## TeI4 (I4_1/amd): finding the strain along [001] under uniaxial stress that gives the wanted volume per atom

To find the strain along [001] under uniaxial stress at which the volume per atom of TeI4 (I4_1/amd) comes to 42.462 Å³, give or take 0.030 Å³, I did a series of PET-MAD-S 1.6+D3(BJ) runs in UPET. The only settings available for runs are 0, +0.75, +1.5 and +2.25 %.

Starting at +0.75 %, I get 42.077 Å³.

The result so far is too low. Since stretching a crystal usually gives it more volume, I moved to +2.25 %, which gives 42.451 Å³. That is close enough to 42.462 Å³, so I ended the search here.